## On the biaxial strain in the (001) plane required for a given mean nearest-neighbour distance of ScTaO4 (P2/c)

To find the biaxial strain in the (001) plane at which ScTaO4 (P2/c) has a mean nearest-neighbour distance of 1.9486 Å (within 0.0009 Å), I ran a series of PET-MAD-S 1.6+D3(BJ) calculations in UPET. Calculations can only be run at the following settings: -4.5, -3, -1.5 and 0 %.

At -1.5 %, the calculation gives 1.9428 Å.

At this point the result is too low. It is known that stretching a crystal usually moves its atoms apart, so the search moves to 0 %. This gives 1.9482 Å.

With the result inside the tolerance, the search stops at this point.